Screening crystals of four elements for band gap

Calculations with WC in SIESTA, carried out for one candidate at a time, are used to find which of 11 crystals of four elements has a band gap of 0.916 eV within 0.100 eV. The table below lists the formation energy of each candidate, taken from earlier calculations.

| candidate | formation energy (eV/atom) |
|---|---|
| Ba2TiPbO6 (P4/mmm) | -2.5643 |
| Sr2LaTaO6 (Pmm2) | -3.1982 |
| Al3FeNi3Cu (P4mm) | -0.4152 |
| GaIn5As5P (Cm) | -0.2132 |
| CaMgNCl (I-4m2) | -1.4054 |
| Sr2ScNbO6 (Amm2) | -3.2761 |
| LaNbPb2O6 (P4/mmm) | -2.0540 |
| Al2Ga3InP6 (P3m1) | -0.4011 |
| AlCuNF (P3m1) | -1.3851 |
| BaSrZr2O6 (Amm2) | -3.5078 |
| AlIn6As3P4 (R3m) | -0.2309 |

Among crystals of four elements, a higher formation energy has in earlier results mostly gone together with a smaller band gap, and the selection follows this relation.

The initial calculation, for Sr2ScNbO6, yields 1.224 eV. As the result exceeds the target, the next candidate has a higher formation energy. This is Sr2LaTaO6, at -3.1982 eV/atom, which gives 2.410 eV. Against the expected trend, Sr2LaTaO6 gives a result further from the target. The formation energy is evidently not the only factor, and the search goes on. Since the result is too high, AlCuNF is chosen next for its higher formation energy (-1.3851 eV/atom). Its calculation yields 0.871 eV. This crystal is therefore the one sought, and the search ends.